One candidate at a time, PBEsol0 calculations in VASP give the band gap of 12 crystals of four elements, until one reaches 4.138 eV within 0.100 eV. All structures had been relaxed with PBE+D3(BJ) before these calculations.

The candidates, with their known mean atomic mass:

```
candidate           mean atomic mass (u)
In4TeSe2S (P3m1)                    97.1
TiCdCl2O2 (Pmm2)                    43.9
La3YGe2I4 (Pm)                     115.8
In4Te2SeS (P3m1)                   103.2
LaY3Ge2I4 (Pm)                     105.8
CuSbBr2F2 (Pmn2_1)                  63.9
AlCuBr2Cl2 (Cm)                     53.5
CuSbCl2F2 (Pmn2_1)                  49.0
TiZnCl2O2 (Pmm2)                    36.0
GaCuBr2Cl2 (Cm)                     60.7
ScCuBr2Cl2 (Cm)                     56.5
WMoTe2Se2 (P-6m2)                  115.5
```

Among crystals of four elements, a higher mean atomic mass has mostly gone with a smaller band gap in earlier results. The search uses this as a guide.

We start with GaCuBr2Cl2, which gives 2.748 eV. This is too low, so a crystal with a lower mean atomic mass is next: TiZnCl2O2, at 36.0 u. It gives 4.201 eV. With the target of 4.138 eV met within tolerance, this crystal ends the search. In total, two runs were made.